The biaxial strain in the (001) plane at which Re2MoSe4 (P1) reaches a given band gap

Task: find the biaxial strain in the (001) plane at which Re2MoSe4 (P1) has a band gap of 1.64 eV, within 0.01 eV. The runs use HSE06@PBE in GPAW 26.7.0. Before these calculations, the structures were relaxed with r2SCAN. Runs are possible only at -1.6, -0.8, 0, +0.8 and +1.6 %.

At +1.6 %, the first run gives 1.71 eV. Run one used an end setting and came out too high. That leaves settings on one side only. Next is +0.8 %, which gives 1.70 eV. This moved toward the target, but not far enough. The next run is at 0 %. It gives 1.67 eV. From the last two runs, a straight line puts the target at about -0.80 %. The nearest setting is -0.8 %. There we get 1.62 eV. The results for -0.8 % and 0 % bracket 1.64 eV. Both miss the tolerance. We report -0.8 % as the closest, with 1.62 eV. A straight line through the two results gives about -0.48 % for the target.